Screening crystals that contain silicon by density

Calculations with r2SCAN in VASP are used, one candidate at a time, to find which of 12 crystals that contain silicon reaches a density of 10.961 g/cm³, allowing 0.400 g/cm³.

What is known beforehand is the mean atomic mass of each candidate, as given below.

<table>
<tr><th>candidate</th><th>mean atomic mass (u)</th></tr>
<tr><td>Si5Sn2C5 (Cm)</td><td>36</td></tr>
<tr><td>IrSi (CsCl type)</td><td>110</td></tr>
<tr><td>NiIrSiGe (Pmm2)</td><td>88</td></tr>
<tr><td>Co3Ru2Si10 (R-3m)</td><td>44</td></tr>
<tr><td>Cs4Si3S3 (Fmm2)</td><td>71</td></tr>
<tr><td>Si6GeSnO16 (C2/m)</td><td>26</td></tr>
<tr><td>TiNb2SiC4 (P3m1)</td><td>39</td></tr>
<tr><td>Zr2HfTiSi4 (Pmm2)</td><td>65</td></tr>
<tr><td>Ni2PtSi4 (R-3m)</td><td>61</td></tr>
<tr><td>CaSi2 (I4_1/amd)</td><td>32</td></tr>
<tr><td>NbW2Si4Ge2 (C2/m)</td><td>80</td></tr>
<tr><td>HfTaSi (Ima2)</td><td>129</td></tr>
</table>

For crystals that contain silicon, earlier calculations indicate that where the mean atomic mass is higher, the density is mostly higher as well. This trend steers the search. The search opens with NbW2Si4Ge2, for which the result is 9.255 g/cm³. That is too low, so a crystal with a higher mean atomic mass is chosen next: NiIrSiGe, whose mean atomic mass is 88 u. It gives 11.041 g/cm³. With this the result falls inside the tolerance, which identifies the crystal that was looked for.